The aim is to find the strain along [100] under uniaxial stress at which NaSb (P2_1/c) has a density of 3.989 g/cm³, to within 0.005 g/cm³. Calculations use PBE in VASP 6.6.1. The available runs cover -3, -1.5, 0, +1.5 and +3 % and no other settings.

The search begins at 0 %, which gives 3.957 g/cm³. The current result is too low, and stretching a crystal usually lowers its density. The search accordingly continues with -3 % and obtains 3.998 g/cm³.

The target sits between the runs at -3 % and 0 %. At -1.5 %, between them, the value is 3.974 g/cm³. Neither -3 % nor -1.5 % meets the tolerance, although the target of 3.989 g/cm³ lies between their results and the two settings are neighbours. The closest result is 3.998 g/cm³, from -3 %. Drawing a straight line between both results gives about -2.4 % for the target.